Search among crystals that contain tellurium for a target effective electron mass

The question addressed was which of 16 crystals that contain tellurium would have an effective electron mass of 0.24 mₑ with a tolerance of 0.02 mₑ. Calculations with GLLB-SC in GPAW were performed on one candidate at a time. The calculations used structures that had previously been relaxed with PBE+D3(BJ).

The following table records the minimum direct gap of the candidates, taken from calculations made earlier.

| candidate | structure | minimum direct gap (eV) |
|---|---|---|
| W2Mo2Te3Se5 | P3m1 | 1.11 |
| Bi3SbTe4Se2 | Cm | 0.67 |
| Sb4Te4SeS | Cm | 0.48 |
| ZrGeTe4 | Cmc2_1 | 0.50 |
| Ga2TeSe | Cm | 1.30 |
| ScBiTeSe2 | R3m | 2.34 |
| PbBi4Te7 | P-3m1 | 0.70 |
| WMoTe4 | P-6m2 | 1.25 |
| Bi2Sb2Te5Se | Pm | 0.48 |
| WTeSe | P-6m2 | 0.96 |
| W3MoTe2Se6 | P3m1 | 1.39 |
| W4Te3Se5 | P3m1 | 1.17 |
| W3MoTe4Se4 | Pmm2 | 1.23 |
| WMoTeS3 | Pmn2_1 | 1.58 |
| Mo4Te3Se2S3 | Pm | 1.23 |
| Bi3SbTe3S3 | Pm | 0.63 |

Among crystals that contain tellurium, a larger minimum direct gap had been found mostly to go with a larger effective electron mass in earlier results. The search made use of this trend.

For W4Te3Se5, the first candidate, the calculated effective electron mass was 0.50 mₑ. Being too high, the result led to the choice of Bi3SbTe3S3, a crystal with a smaller minimum direct gap of 0.63 eV, which yielded 0.23 mₑ. The crystal was therefore the one sought, and the search concluded.